Target: a density of 7.21 g/cm³ for CuRh2Se4 (spinel), within 0.01 g/cm³. Variable: biaxial strain in the (001) plane. Method: r2SCAN in VASP. The set of possible settings is fixed. It consists of -1.6, -0.8, 0, +0.8 and +1.6 %.

First run: 0 %, giving 7.10 g/cm³. Because stretching a crystal usually lowers its density and the current value is too low, the next setting to try is -0.8 %. This yields 7.15 g/cm³.

A straight line through the last two runs reaches the target at about -1.76 %. The nearest available setting is -1.6 %. It gives 7.21 g/cm³. The result is close enough to the target 7.21 g/cm³. No further run is needed.